Matching a target band gap within a set of crystals that contain silicon

Calculations with HSE06 in the unnamed code, performed for one candidate at a time, were used to find which of 14 crystals that contain silicon has a band gap of 4.76 eV, within 0.20 eV. The formation energy of each candidate, known from earlier calculations, is listed in the following table.

```
candidate            structure  formation energy (eV/atom)
TaNi2Si2                I4/mmm                      -0.573
TaWMo2Si4Ge4              Imm2                      -0.263
Si6GeSn5N16                 P1                      -0.399
Si3Ge3N8                    Cc                      -0.625
SrSiO3        cubic perovskite                      -2.822
Si3GeSn2N8                  Cc                      -0.461
SiPbO4                   F-43m                      -1.545
SnSiO4                   F-43m                      -2.071
TiSiC2                   P-4m2                      -0.130
BaSiO3        cubic perovskite                      -2.562
SiSnP2                   I-42d                       0.071
Li2SiF6                   P321                      -3.281
CoPtSiGe                Pmc2_1                      -0.468
CoSi2                 fluorite                      -0.324
```

For crystals that contain silicon, earlier results indicate that the band gap is mostly smaller where the formation energy is higher. This served as a guide in the search.

For TiSiC2, the first candidate, the calculated band gap is 1.64 eV.

Next, SiPbO4 was chosen for its lower formation energy of -1.545 eV/atom, since the previous value was too low. It yields 3.04 eV.

With the value below the target, we turned to BaSiO3, whose formation energy is lower at -2.562 eV/atom, giving 3.32 eV.

The result falls short of the target. Moving to a lower formation energy, we calculated Li2SiF6 (-3.281 eV/atom) and obtained 10.87 eV.

Assuming a linear relation between the last two points, the target corresponds to a formation energy of roughly -2.699 eV/atom. Among the candidates left, SrSiO3 is closest at -2.822 eV/atom, and it yields 4.85 eV.

This crystal is therefore the one sought, and the search ended after five runs.